### Search among crystals that contain tellurium for a crystal with a given effective electron mass

Among 17 crystals that contain tellurium, a crystal with an effective electron mass of 0.208 mₑ, within 0.020 mₑ, was sought. Candidates were calculated one after another using r2SCAN in GPAW. The crystal structures had been relaxed with PBEsol before these calculations.

For each candidate, band gap was available from earlier calculations and is shown here.

| candidate | band gap (eV) |
|---|---|
| Cs2TeBr5Cl (I4mm) | 2.204 |
| Zn2HgTeS2 (P3m1) | 0.297 |
| KYTe2 (R-3m) | 1.562 |
| Ge2Bi2Te5 (Cm) | 0.329 |
| Cs2TeCl6 (Fm-3m) | 2.838 |
| ZnGa2Te4 (I-4) | 1.268 |
| LaMg2Te3F (P-6m2) | 1.858 |
| Li8Te3S (Pm-3m) | 2.831 |
| YTlTe2 (R-3m) | 0.601 |
| Cs2HgTe2 (Pbam) | 2.170 |
| Ga2HgTe4 (I-4) | 1.132 |
| KPTeH2O3 (Cm) | 3.491 |
| Zn2CdTeS2 (P3m1) | 0.720 |
| MgTe3 (P-42_1m) | 0.817 |
| Cd3HgTe2Se2 (Pm) | 0.392 |
| Cs2TeBr3Cl3 (Fmm2) | 2.337 |
| ZnTeO4 (F-43m) | 2.422 |

Among crystals that contain tellurium, a larger band gap had mostly gone with a larger effective electron mass in earlier results, and the choice was guided by this.

The first candidate was Ga2HgTe4, with an effective electron mass of 0.278 mₑ. The result was above the target, so the next candidate had a smaller band gap. This was MgTe3 (0.817 eV), which gave 0.195 mₑ. With a result within the tolerance around the target of 0.208 mₑ, this crystal was taken as the match after two runs.